## Matching a target ionisation energy among films that contain tin

Which of 10 films that contain tin has an ionisation energy of 5.02 eV, within 0.07 eV? The ionisation energy is calculated with PBEsol in SIESTA, one candidate at a time. These values rest on structures relaxed earlier with PBE. The band gap of each candidate is known from earlier calculations:

```
candidate	crystal structure	film	band gap (eV)
CdSnS3(11-20)	R-3	9.9 Å	1.2
ZnSnN2(11-20)	R3m	8.5 Å	0.1
SrSnO3(100)	Pnma	8.7 Å	1.2
Si6SnC(11-20)	R3m	3.8 Å	0.2
Sr2TiSnO6(100)	I4/m	11.3 Å	2.6
SiSnC2(11-20)	P3m1	6.7 Å	0.7
Si2Ge2SnC(100)	Imm2	3.8 Å	0.8
SiGeSn(010)	Cm	6.3 Å, H-capped	1.4
HfSnO4(010)	Cmmm	6.9 Å	2.4
Sr2HfSnO6(100)	I4/m	8.7 Å	2.4
```

Among films that contain tin, a larger band gap has mostly gone with a higher ionisation energy in earlier results. The search uses this to pick candidates.

The first candidate is SrSnO3(100), with an ionisation energy of 5.83 eV.

Since the value lies above the target, we take Si6SnC(11-20), whose band gap is smaller at 0.2 eV. Its result is 4.61 eV.

From the last two results, a straight line meets the target at a band gap of roughly 0.5 eV. Among those left, SiSnC2(11-20) is nearest with 0.7 eV, and its result is 4.99 eV.

So this crystal meets the target 5.02 eV, and no further candidates need to be checked.